The question addressed here is what share of Ir replaced by Ru gives Ir (fcc) a bulk modulus of 332.64 GPa, allowing a deviation of 2.00 GPa. It is answered by calculations with PBE in VASP 6.6.1. Only the following settings can be computed: 0, 25, 50, 75 and 100 %.

The search begins at 0 %, where the result is 350.94 GPa. The value from the first run, taken at an end of the range, was too high. Since the search cannot go further in that direction, it proceeds to 50 %, where the value is 333.02 GPa. The tolerance is satisfied with this run, which concludes the search after two runs.